**On the biaxial strain in the (0001) plane required for a prescribed volume per atom of Ti4WC5 (R-3m)**

Calculations with PBE in VASP 6.6.1 are used to find the biaxial strain in the (0001) plane at which the volume per atom of Ti4WC5 (R-3m) is 10.333 Å³, within 0.020 Å³. The available runs are restricted to -0.8, 0, +0.8 and +1.6 %, and no intermediate settings can be computed.

A first calculation at 0 % gives 10.229 Å³. The current value is too low. It is known that stretching a crystal usually gives it more volume. The search therefore moves to +0.8 %, which yields 10.344 Å³. The target, 10.333 Å³, is thus reached within the tolerance after two runs. Interpolation between the runs places the setting for exactly 10.333 Å³ at about +0.723 %.